For AlIn3As3N (P3m1), we look for the biaxial strain in the (0001) plane that brings the density to 5.454 g/cm³, allowing a tolerance of 0.010 g/cm³. Each run is an r2SCAN calculation in the unnamed code. Calculations can be run only at the settings -1.2, 0, +1.2 and +2.4 %.

At 0 %, the first calculation yields 5.372 g/cm³. The result is too low. Physics helps with the next choice here: stretching a crystal usually lowers its density. Following this, we move to -1.2 %, which gives 5.459 g/cm³. The result is within the tolerance of the target value, so no further runs are needed. In total the search took two runs. If we interpolate between the runs, the value 5.454 g/cm³ itself lies at about -1.13 %.